## Tuning the magnetocrystalline anisotropy per volume of MnInPd2 (Heusler) by biaxial strain in the (001) plane

Runs with PBEsol in the unnamed code search for the biaxial strain in the (001) plane that brings the magnetocrystalline anisotropy per volume of MnInPd2 (Heusler) to 0.70 MJ/m³, within 0.04 MJ/m³. The available settings are 0, +1, +2 and +3 %, and nothing in between can be run.

The first run, at +1 %, gives 0.17 MJ/m³. That is too low. One run cannot show which way to go, so a second one follows at +2 %. It gives 0.35 MJ/m³.

Going the same way, the search continues at +3 %. Result: 0.72 MJ/m³. That is within the tolerance of the target, so the search ends. Exactly 0.70 MJ/m³ lies at about +2.95 %, interpolating between runs.